For Si (diamond), we search for the strain along [110] under uniaxial stress that gives a transverse strain of 0.480 %, with a tolerance of 0.050 %. The calculations use LDA in SIESTA 5.4.2. The available settings are -2.4, -1.2, +1.2 and +2.4 %. Nothing in between can be computed.

We start at −1.2 % and get 0.257 %.
The result so far is too low. Since a crystal that is stretched in one direction usually shrinks across it, the next run uses −2.4 %, which gives 0.511 %.
This is within the tolerance of the target, so the search stops here.